The aim of this search is the biaxial strain in the (001) plane that brings the volume per atom of Ca (fcc) to 40.07 Å³ within 0.08 Å³. All runs use PET-OMAD-S in UPET 0.3.1. For this question I am limited to the settings -4.5, -3, -1.5 and 0 %, and I cannot place runs between them.

My first calculation was at 0 %. The result is 40.50 Å³. The value so far was too high. Since stretching a crystal usually gives it more volume, I moved to −3 %, on the side this points to, and obtained 39.54 Å³. From a straight line through the two most recent points, the target should be near −1.3 %. Running at −1.5 %, the closest available setting, gives 40.07 Å³. Since this is within the tolerance, no further runs were needed.